## Target electron affinity of SnS2 (single layer) and the corresponding biaxial strain in its plane

For SnS2 (single layer), the biaxial strain in its plane that brings the electron affinity to 5.33 eV within 0.01 eV was sought through calculations with PBE+D3(BJ) in VASP 6.6.1. Calculations can be performed only at the following settings: 0, +0.75, +1.5 and +3 %.

A first run was made at +1.5 % and gave 5.25 eV. As the value was too low and the direction of change was not yet known, a second run was made at +0.75 %. It gave 5.21 eV.

By a linear estimate, the target is reached at about +3.00 %. The run at the nearest setting, +3 %, yielded 5.32 eV. This result is within the tolerance, so the search was concluded.

The runs described above are listed in the following table in the order in which they were performed.

```
strain (%)  electron affinity (eV)
1.5                           5.25
0.75                          5.21
3                             5.32
```